Here we have 16 crystals of space group R3m, and we want the one whose mean nearest-neighbour distance is 2.455 Å, give or take 0.030 Å. The mean nearest-neighbour distance of each candidate gets calculated with PBEsol in VASP 6.6.1, one after the other.

Each candidate comes with a known mean atomic mass:

```
candidate    mean atomic mass (u)
Sr3VMnO8                       38
CrCdTeSe                       93
In7Sb6As                      115
YSc2Al2N5                      30
Rb2TeI3Cl3                     87
AlCuIN                         58
Be5Hg2TeS6                     55
Ga5Sb2As2P                     77
Li3SbTe3S                      70
Al3Ga2P5                       38
Mg2Cd2HgSe5                    87
B5As4P                         38
MgIr4O8                        71
Mg8Se5S3                       43
MgZn4Se5                       68
CaSnO3                         41
```

Because earlier results for crystals of space group R3m show a higher mean atomic mass mostly paired with a larger mean nearest-neighbour distance, the mean atomic mass guides which candidate to try.

Starting with CrCdTeSe, we get a mean nearest-neighbour distance of 2.594 Å. The value is too high. A crystal with a lower mean atomic mass is taken next, Ga5Sb2As2P (77 u), and gives 2.464 Å. That matches 2.455 Å, so the search ends here after two runs.